# Adjusting the share of O replaced by S until Ca3SiO (Imma) has the wanted lattice parameter b

The question is at which share of O replaced by S the lattice parameter b of Ca3SiO (Imma) reaches 9.612 Å, within 0.010 Å. I answer it with B3LYP calculations in the unnamed code. Keep in mind that the setup allows 0, 8.33, 12.5 and 25 % and nothing else.

I start at 25 % and get 9.737 Å.
The first run was made at an extreme of the available settings, and the value obtained was too high. Only the settings on one side therefore remain, and 8.33 % is taken next. It gives 9.557 Å.
The linear estimate from the last two runs puts the target at about 13.4 %. At 12.5 %, the closest setting I can use, the value is 9.613 Å.
This meets the target 9.612 Å within the tolerance, so no further runs are needed.

The table below lists all the runs I describe above, in the order I ran them.

```
share replaced (%)	b (Å)
25	9.737
8.33	9.557
12.5	9.613
```